**Screening crystals that contain phosphorus for a target electronic permittivity**

Among 12 crystals that contain phosphorus, we look for an electronic permittivity of 3.00, within 0.30, and run r2SCAN in the unnamed code on one candidate at a time. From earlier calculations, the band gap of each candidate is known:

```
candidate    structure  band gap (eV)
Al3As2P          I-4m2            1.8
Ac2PH2Br         P-3m1            2.0
Li3PO4          Pmn2_1            6.8
B3Sb2P          Cmc2_1            1.1
Al5InP6           Pmm2            1.7
BP            wurtzite            1.2
Ga4AsP3           Amm2            1.7
Mg2GeSnAsP3         P1            1.7
AgPN2            I-42d            2.4
CuPN2            I-42d            2.1
Al2InAsP2         Imm2            1.7
Mg2SiGeP4          I-4            1.7
```

Among crystals that contain phosphorus, a larger band gap mostly goes with a lower electronic permittivity, according to earlier results. The search uses this to pick the next candidate. Our first calculation, on B3Sb2P, returns 10.50. The result exceeds the target. We therefore pick Li3PO4, whose band gap is larger at 6.8 eV, and obtain 2.44. Since the value lies below the target, we choose a smaller band gap and calculate AgPN2 (2.4 eV), which gives 5.52. The search rule, applied to the results so far, puts the band gap of the wanted crystal between 2.4 eV and 6.8 eV. No remaining candidate has a band gap in that window, so the screening stops here. The nearest value comes from Li3PO4, with 2.44.